Of 9 crystals that contain germanium, we looked for one with an effective electron mass of 0.8 mₑ to within 0.1 mₑ, calculating the effective electron mass with LDA in CP2K for one candidate at a time.

The minimum direct gap of each candidate was known from earlier calculations:

```
candidate,structure,minimum direct gap (eV)
Ge3N4,I-43d,2.4
ZrGeO4,I-4m2,3.6
TiGe3O6,P4/mmm,1.8
Sc2Ge2Se5,P-3m1,0.7
Al4GeO8,C2/m,4.2
Ge3SO6,Cmcm,2.6
Si2GeO6,C222,5.3
MgAg2GeSe4,I-4,0.3
ScInSiGeO7,P1,3.3
```

In earlier results for crystals that contain germanium, the effective electron mass was mostly larger when the minimum direct gap was larger. The candidates were chosen with this in mind.

The first candidate was Ge3N4, with an effective electron mass of 0.3 mₑ. The value fell short of the target, so we moved to a larger minimum direct gap and took Si2GeO6 (5.3 eV), which gave 0.8 mₑ. This crystal was the one sought, which ended the search.